For 13 crystals of space group I4/mmm, r2SCAN calculations in the unnamed plane-wave code determine the effective electron mass one crystal at a time until one matches 0.367 mₑ within 0.010 mₑ.

The following table lists the band gap for each candidate, taken from earlier calculations.

| candidate | band gap (eV) |
|---|---|
| Rb3Na2Br5 | 4.555 |
| K3Na2Br5 | 4.802 |
| K2Na3Cl5 | 5.639 |
| Pb8Te4Se3S | 0.374 |
| LiAgS | 2.201 |
| Cs3Na2Br5 | 4.296 |
| Cu5BrCl4 | 0.799 |
| BaSrCa2Ti4O12 | 2.264 |
| Li5BrCl4 | 6.603 |
| YSc2AlN4 | 0.763 |
| Ba8As4H2O | 0.990 |
| Sr3Sn2O7 | 2.960 |
| Sr3Hf2O7 | 4.279 |

For crystals of space group I4/mmm, earlier results link a larger band gap to a larger effective electron mass in most cases, and the choice of the next candidate follows this trend.

YSc2AlN4 comes first and gives an effective electron mass of 0.298 mₑ. Since the value is too low, we move to a larger band gap and calculate LiAgS (2.201 eV), which yields 0.367 mₑ. This crystal meets the target, and the search ends.